A search was made for the biaxial strain in the (0001) plane at which the Fermi velocity of HfWSiC (R3m) equals 3.408 ×10⁵ m/s to within 0.020 ×10⁵ m/s, using WC as implemented in SIESTA. Before the calculations, the structures were relaxed with r2SCAN. Only the settings -1.6, -0.8, 0, +0.8 and +1.6 % can be examined, as the runs are restricted to these values.

A first run at 0 % produces 3.569 ×10⁵ m/s. To learn how the value responds, a second run at -0.8 % follows the first, too high, result. It gives 3.661 ×10⁵ m/s. A linear estimate based on the two most recent runs places the target near +1.40 %, so the next calculation is made at +1.6 %, the closest available setting. It yields 3.416 ×10⁵ m/s. This is close enough to the target of 3.408 ×10⁵ m/s, and the search ended after three runs.

All runs mentioned in the preceding account are summarized below in their original order.

| strain (%) | mean Fermi velocity (×10⁵ m/s) |
|---|---|
| 0 | 3.569 |
| -0.8 | 3.661 |
| 1.6 | 3.416 |